# Search over pressure for a target volume per atom of Zr3HfO8 (Pmmm)

Runs with PBE in VASP 6.6.1 were carried out on Zr3HfO8 (Pmmm) to find the pressure that gives a volume per atom of 11.085 Å³, within 0.020 Å³. Calculations can be carried out only at the following settings: 0, 3, 6 and 9 GPa.

A first run was made at 6 GPa, giving 10.837 Å³.

Because pressure lowers the volume per atom, a value that is too low indicates on which side the next setting should lie. The run is therefore made with 0 GPa. It gives 11.098 Å³.

This agrees with the target of 11.085 Å³ within the tolerance. The search is therefore completed, after two runs.

The setting that would give exactly 11.085 Å³ is estimated at about 0.30 GPa by interpolation between the runs.